Memo: which of the crystals that contain lead meets the wanted maximum zone-centre phonon frequency without LO shift

I am looking for a crystal among 9 crystals that contain lead whose maximum zone-centre phonon frequency without LO shift is 136.0 cm⁻¹, give or take 20.0 cm⁻¹. Each candidate is calculated separately with PET-MAD-S 1.6 in UPET 0.3.1.

The candidates and their mean nearest-neighbour distances, taken from earlier calculations, are listed below.

```
candidate            mean nearest-neighbour distance (Å)
Hg3Pb2Te4Se (Imm2)                                 2.821
Zn2Pb2TeSe2S (P3m1)                                2.612
Zr3Ge2PbC2 (Cmm2)                                  2.271
HgPbBi2 (P3m1)                                     2.940
CuPt2Pb (Heusler)                                  2.780
Zn5PbTe5S (P3m1)                                   2.608
LiPbP (P4_2/mmc)                                   2.552
ZnPb2Se3 (P-3m1)                                   2.896
Ge5Pb3 (R3m)                                       2.629
```

Earlier results for crystals that contain lead show that those with a larger mean nearest-neighbour distance mostly have a lower maximum zone-centre phonon frequency without LO shift. This relation guides the choice among the candidates.

1. Starting with Ge5Pb3, I obtain a maximum zone-centre phonon frequency without LO shift of 275.7 cm⁻¹.
2. The value lies above the target, which points to a larger mean nearest-neighbour distance. The next candidate is Hg3Pb2Te4Se, with 2.821 Å, and it yields 165.9 cm⁻¹.
3. A straight line through the last two results puts the target at a mean nearest-neighbour distance of about 2.873 Å. Of the remaining candidates, ZnPb2Se3 comes nearest (2.896 Å), and it gives 168.1 cm⁻¹.
4. The rule of thumb fails for ZnPb2Se3, whose result is further from the target. I note that mean nearest-neighbour distance is not decisive and go on. Since the result is above the target, I picked a crystal with a larger mean nearest-neighbour distance: HgPbBi2, at 2.940 Å. It gives 122.0 cm⁻¹.

This is the crystal I was looking for, so the search ends here.